Films that contain oxygen: locating a target electron affinity

Which of 14 films that contain oxygen has an electron affinity of 4.5 eV, within 0.1 eV? Candidates are calculated one after another with PBE+D4 in CP2K. The crystal structures had been relaxed with PBE before these calculations. Each candidate's band gap, taken from earlier calculations, is shown in the following table.

```
candidate      crystal structure    film  band gap (eV)
TeO3(11-20)                 R-3c   7.6 Å          0.294
AlHO2(110)                  Pnma   4.1 Å          3.964
NaAuO2(100)                 C2/m  11.9 Å          0.865
Ga2O3(100)                  C2/m  12.1 Å          1.968
MgO(001)               rock salt   8.5 Å          3.625
ZnO(10-10)              wurtzite   5.7 Å          1.358
Sr4As2O(100)              I4/mmm   4.9 Å          0.845
ZnHgO2(110)                 Cmmm   6.1 Å          0.185
LuAlO3(11-20)                R3c   5.2 Å          3.326
BiSbO4(010)                 Cmmm   7.4 Å          1.550
BaO(110)               rock salt   7.9 Å          1.656
Al2O3(10-11)                R-3c   4.0 Å          3.350
LuInO3(100)                 C2/m  11.7 Å          1.931
ZnCdO2(11-20)               P3m1   5.2 Å          1.151
```

For films that contain oxygen, earlier results show that the electron affinity is mostly smaller where the band gap is larger. This rule guides which candidate comes next.

For NaAuO2(100), the first candidate, the calculation gives 4.7 eV. With the result too high, ZnCdO2(11-20) is chosen for its larger band gap of 1.151 eV. It returns 4.7 eV. Too high a value calls for a larger band gap. The candidate ZnO(10-10), with 1.358 eV, is calculated next and gives 4.6 eV. The search ends here, since this crystal meets the target of 4.5 eV.